### Worked example: the strain along [11-20] under uniaxial stress at which Ga6InSb7 (R3m) reaches a given transverse strain

For Ga6InSb7 (R3m) we seek the strain along [11-20] under uniaxial stress that brings its transverse strain to 0.229 %, allowing a tolerance of 0.050 %. The calculations are run with PBE in VASP. It should be borne in mind that the computations are limited to -2, -1, +1 and +2 %.

We begin at +1 % and obtain -0.253 %. As the current value is too low and a crystal that is stretched in one direction usually shrinks across it, the search moves to -1 %. This gives 0.251 %. This lies within the tolerance, so we are finished after two runs. If we interpolate between the calculated points, exactly 0.229 % corresponds to about -0.91 %.